For CoSi2 (fluorite), which pressure gives a lattice parameter a of 5.2641 Å, within 0.0030 Å? Each run is an r2SCAN calculation in VASP. Only the following settings are available: 0, 1.5, 3, 4.5 and 6 GPa.

The first run is at 4.5 GPa. It gives 5.2755 Å. Because pressure usually shortens the lattice parameters and the current value is too high, the next setting to try is 6 GPa. This yields 5.2635 Å.

This lies within the tolerance. The search ends. By interpolation, the value would be exactly 5.2641 Å at about 5.92 GPa.